Which biaxial strain in the (0001) plane gives ZrHf2CN (R3m) the wanted density

For ZrHf2CN (R3m), the biaxial strain in the (0001) plane is sought that brings the density to 11.008 g/cm³, within 0.010 g/cm³, using SCAN calculations in VASP. The accessible settings are limited to -1.5, -1, -0.5 and 0 %.

Starting at 0 %, the value is 10.845 g/cm³.

The value so far is too low. Since stretching a crystal usually lowers its density, the next run uses -1 %, which gives 11.005 g/cm³.

This is within the tolerance, so the search ends.